PtBi (NiAs type): solving for the pressure at a wanted lattice parameter a

Question: at what pressure does the lattice parameter a of PtBi (NiAs type) reach 4.4239 Å, within 0.0030 Å? I answered this with rev-vdW-DF2 calculations in CP2K. There are no runs outside 0, 1.5, 3 and 4.5 GPa, so intermediate settings cannot be checked.

Starting at 0 GPa gives 4.4662 Å. The last value is too high, and pressure usually shortens the lattice parameters. The next setting is therefore 3 GPa, with a result of 4.4223 Å. That is close enough to 4.4239 Å to be within the tolerance, so no further runs are needed. For exactly 4.4239 Å, interpolation between the runs gives about 2.89 GPa.